Screening crystals of three elements for a target minimum direct gap

Calculations with HSE03 in the unnamed code are made one candidate at a time to find which of 13 crystals of three elements has a minimum direct gap of 1.55 eV, within 0.10 eV. The calculations used structures previously relaxed with rVV10.

Known values of mean atomic mass for all candidates are given below.

<table>
<tr><th>candidate</th><th>structure</th><th>mean atomic mass (u)</th></tr>
<tr><td>MoTeSe</td><td>P-3m1</td><td>100.8</td></tr>
<tr><td>Bi2TeSe2</td><td>R-3m</td><td>140.7</td></tr>
<tr><td>Sc2Ge2Te5</td><td>P-3m1</td><td>97.0</td></tr>
<tr><td>Ge2Sb2Te5</td><td>P-3m1</td><td>114.1</td></tr>
<tr><td>SnPbO3</td><td>P4mm</td><td>74.8</td></tr>
<tr><td>CrMo3O12</td><td>Pm</td><td>33.2</td></tr>
<tr><td>AlBN2</td><td>Amm2</td><td>16.5</td></tr>
<tr><td>Mo2Te3Se</td><td>P3m1</td><td>108.9</td></tr>
<tr><td>AlB5P6</td><td>P-62m</td><td>22.2</td></tr>
<tr><td>AlB5N6</td><td>P-62m</td><td>13.8</td></tr>
<tr><td>ZnSnO2</td><td>P4mm</td><td>54.0</td></tr>
<tr><td>Cd5Ge3O8</td><td>Cm</td><td>56.7</td></tr>
<tr><td>PbTiO3</td><td>P4mm</td><td>60.6</td></tr>
</table>

In earlier results for crystals of three elements, the minimum direct gap is mostly smaller when the mean atomic mass is higher. This relation is used to select the next candidate.

Candidate 1 is PbTiO3, and the result is 3.71 eV.

The value lies above the target, so Ge2Sb2Te5, whose mean atomic mass is higher at 114.1 u, is calculated next. It gives 0.55 eV.

From a straight line through the last two results, the target corresponds to a mean atomic mass of about 97.2 u. The nearest candidate left is Sc2Ge2Te5, with 97.0 u. It gives 1.02 eV.

Drawing a straight line through the two latest results gives a mean atomic mass of roughly 77.7 u. Among the candidates left, SnPbO3 (74.8 u) is closest and gives 2.99 eV.

Outcome of the screening: no match. Expected range of mean atomic mass, from the results and the search rule: 74.8 u to 97.0 u. Untried candidates in that range: none. Closest computed value: 1.02 eV, for Sc2Ge2Te5.